## Picking one of the crystals of four elements by its bulk modulus

We search 10 crystals of four elements for a bulk modulus of 44 GPa. The tolerance is 9 GPa. Candidates are calculated one at a time with PBEsol in the unnamed code. Earlier calculations give the volume per atom of each candidate. The table lists these values.

```
candidate,volume per atom (Å³)
MgIn4HgS8 (F-43m),22.6
ZrHfTiN3 (P3m1),10.9
NbAlCO (P3m1),12.4
AlIn5As2P4 (Cm),25.3
Sr2Ca2Bi2O (Imm2),28.6
Al5Ga3Sb4As4 (Cm),26.3
Sr2HfTaO6 (P4/mmm),13.4
In2Co6CN (Fm-3m),10.9
Ta2VCN2 (Pm),10.7
In2Cu2SeS3 (C2),21.5
```

For crystals of four elements, volume per atom and bulk modulus tend to move in opposite directions. A larger volume per atom mostly means a lower bulk modulus. This trend steers the search.

The search begins with In2Cu2SeS3, which gives 72 GPa.

The last result is too high. So the next candidate has a larger volume per atom: MgIn4HgS8, at 22.6 Å³. It gives 71 GPa.

Above the target, so we move to a larger volume per atom. AlIn5As2P4 (25.3 Å³) yields 66 GPa.

The result is too high. Al5Ga3Sb4As4 has a larger volume per atom, namely 26.3 Å³. It comes out at 55 GPa.

We are above the target. We pick a crystal with a larger volume per atom. That is Sr2Ca2Bi2O, with 28.6 Å³, and it gives 39 GPa.

This crystal is the one sought. The search took five runs.